# Strain along [100] under uniaxial stress required for a given volume per atom of AlGaSbAs (Pmm2)

The question is which strain along [100] under uniaxial stress brings the volume per atom of AlGaSbAs (Pmm2) to 25.560 Å³, within 0.020 Å³. It is answered by PBEsol calculations carried out with VASP. Runs are available at -2.25, -1.5, -0.75 and 0 % and at no intermediate or further settings.

A first run at −1.5 % results in 25.598 Å³.

It is known that stretching a crystal usually gives it more volume. With the current value too high, this points to −2.25 % as the next setting. The run gave 25.497 Å³. The results for the neighbouring settings −2.25 % and −1.5 % enclose 25.560 Å³, but both miss it by more than the tolerance. The search therefore finds no suitable setting. The closest value is 25.598 Å³ for −1.5 %, and a straight line between the two results gives about −1.78 %.